## How the shear strain between [0001] and [11-20] must be set to reach the wanted Fermi velocity in MnTe (NiAs type)

Task: determine the shear strain between [0001] and [11-20] for which the Fermi velocity of MnTe (NiAs type) equals 3.383 ×10⁵ m/s to within 0.002 ×10⁵ m/s, using PBEsol calculations in VASP 6.6.1. The available settings are 0, +1.12, +2.25 and +3.38 %. Runs cannot be performed anywhere else.

A first calculation at 0 % yields 3.270 ×10⁵ m/s. Since the first run was already at an end of the range and came out too low, all remaining settings lie on one side. +1.12 % is next and gives 3.382 ×10⁵ m/s. That is close enough to the target, so we stop here.